Question: what biaxial strain in the (100) plane gives MoSeS (C2/m) a band gap of 0.706 eV, within 0.005 eV? The runs below use PBE+D3(BJ) as implemented in VASP. Available settings: -2, -1, 0, +1 and +2 %. Calculations at other settings are not possible.

Starting at 0 %, I get 0.753 eV. Too high so far. I probe -2 % to see which way the value moves, and obtain 0.811 eV.

From a straight line through the last two points, the target lies at roughly +1.6 %. I use +2 % and get 0.705 eV. The value is close enough to 0.706 eV, so I end the search after three runs.